**Target elastic constant C11 among crystals of four elements**

Candidates are taken from 11 crystals of four elements and calculated one by one with UPET 0.3.1 at the PET-OMat-S level, until one has an elastic constant C11 within 10.00 GPa of 59.87 GPa.

The mean nearest-neighbour distance of each candidate is known from earlier calculations:

```
candidate,structure,mean nearest-neighbour distance (Å)
Al6AsP2N3,P31m,2.05
NbNiRuSi2,I-4m2,2.42
FeCoNiPb,F-43m,2.65
MgCd3SeS3,R3m,2.55
V3Ga2WC2,P3m1,2.21
LiCrSeS,R3m,2.50
La2CdP2Te,P-6m2,2.74
MnFe5CoNi,P4/mmm,2.45
Y2MgSnS6,P-6m2,2.54
Ta3Co3SiGe2,P-6,2.44
Hf2WMoN4,P4mm,2.18
```

Among crystals of four elements, a larger mean nearest-neighbour distance has mostly gone with a lower elastic constant C11 in earlier results, and the search uses this.

1. Candidate 1: MgCd3SeS3, result 76.49 GPa.
2. Too high. Next candidate with a larger mean nearest-neighbour distance: FeCoNiPb (2.65 Å), result 99.39 GPa.
3. The result for FeCoNiPb moved away from the target, contrary to the rule of thumb. Mean nearest-neighbour distance is therefore not the only factor. Since the value is above the target, La2CdP2Te is chosen for its larger mean nearest-neighbour distance (2.74 Å). Result: 59.80 GPa.

This is the crystal being searched for, and the search ends.